### Selection of crystals of three elements by volume per atom

The search seeks, among 11 crystals of three elements, one with a volume per atom of 16.1 Å³ to within 0.5 Å³, calculating each candidate in turn with SevenNet-l3i5 in SevenNet.

Known values of mean atomic mass for the candidates are as follows.

```
candidate  structure  mean atomic mass (u)
CsNa2Bi      Heusler                 96.97
AlBiO4        P3_121                 49.99
Ti3MoSi4          Pm                 43.99
MnZnTe2         P312                 93.88
AlAgO2      P6_3/mmc                 41.71
Sc3AlO6           Pm                 25.78
Si3SnC2         P321                 37.83
TiAlCo2       P4/mmm                 48.18
Si2CO6          C222                 18.24
MgIr2Si      Heusler                109.21
Zr2TeN          Pmm2                 81.01
```

For crystals of three elements, earlier results indicate that the volume per atom mostly rises with the mean atomic mass: a higher mean atomic mass usually means a larger volume per atom. This informs the selection. For Si3SnC2, the first candidate, the volume per atom comes out as 14.9 Å³. Since the value is too low, Ti3MoSi4 follows, with its higher mean atomic mass of 43.99 u. The result is 14.7 Å³. The result for Ti3MoSi4 moved away from the target, against the rule of thumb, so mean atomic mass is not the only factor. To raise the result, AlBiO4, with a higher mean atomic mass of 49.99 u, is calculated next: 16.4 Å³. This crystal is therefore the one sought, and the search ends.